Using PBE in VASP, I searched for the thickness of a film with (100) faces at which TiSi2 (Cmcm) has a density of states near the Fermi level of 0.92 states/eV per atom, with a tolerance of 0.03 states/eV per atom. In practice, runs were possible at the following settings and no others: 3.5, 5.3, 7.1 and 8.9 Å.

The search began with a run at 3.5 Å, giving 1.17 states/eV per atom. The first run used the setting at one end of the available range, and the value it gave was too high. This meant that only the settings on one side of it were left to try, so the next run used 7.1 Å, which gave 0.64 states/eV per atom. The target lies between the results at 3.5 Å and 7.1 Å, so the next run was at 5.3 Å, between the two. It gives 0.94 states/eV per atom. Since this is within the tolerance, the search stopped at this point, having taken three runs.